Among 11 single layers that contain sulfur, I looked for one with a minimum direct gap of 1.844 eV, within 0.060 eV, calculating one at a time with r2SCAN in VASP 6.6.1.

I have listed the mean nearest-neighbour distance for every candidate below, as known from earlier calculations.

| candidate | mean nearest-neighbour distance (Å) |
|---|---|
| Ge2Se3S | 2.489 |
| ReMoS4 | 2.385 |
| NbS2Cl2 | 2.327 |
| Pt2Se3S | 2.456 |
| Pt2SnS6 | 2.408 |
| GeSnSe3S | 2.546 |
| Pt2SnTeSe3S2 | 2.493 |
| NbS2Br2 | 2.394 |
| MgSnP2S6 | 2.181 |
| NbS2I2 | 2.488 |
| HfSn2Se3S3 | 2.587 |

Among single layers that contain sulfur, a larger mean nearest-neighbour distance has mostly gone with a smaller minimum direct gap in earlier results. That steered which candidate I picked next.

Starting with Pt2SnS6, I got a minimum direct gap of 2.125 eV. That is too high, so the next candidate needed a larger mean nearest-neighbour distance: Pt2Se3S, with 2.456 Å. It gave 1.803 eV. That puts it within the tolerance, so I stopped the search with this crystal.